Using SevenNet-0 in SevenNet, we calculate the density of 12 crystals of three elements one at a time until one reaches 2.6 g/cm³, within 0.2 g/cm³.

The table below lists the mean atomic mass of each candidate, which is already known.

```
candidate         mean atomic mass (u)
In5As2P3 (I-4m2)                    82
CaMnSi (P4/nmm)                     41
Ge2SnO6 (C2/c)                      40
Ba3CdO4 (Amm2)                      74
Ca3SnS (Pm-3m)                      54
Co3RuSi8 (R-3m)                     42
Ga4Sb3As (Cm)                       90
K3CeF6 (Fm-3m)                      37
Ge2SnN4 (R3m)                       46
InCoNi (P3m1)                       77
Ga2SbP (Pmm2)                       73
Nb3V3Ga2 (R32)                      71
```

The choice of candidates is guided by earlier results for crystals of three elements, in which a higher mean atomic mass usually came with a higher density.

The search starts with Nb3V3Ga2, whose density is found to be 7.6 g/cm³. As the value is too high, the next candidate should have a lower mean atomic mass. For K3CeF6, with 37 u, the calculation gives 2.7 g/cm³. This crystal is therefore the one being looked for, and the search stops.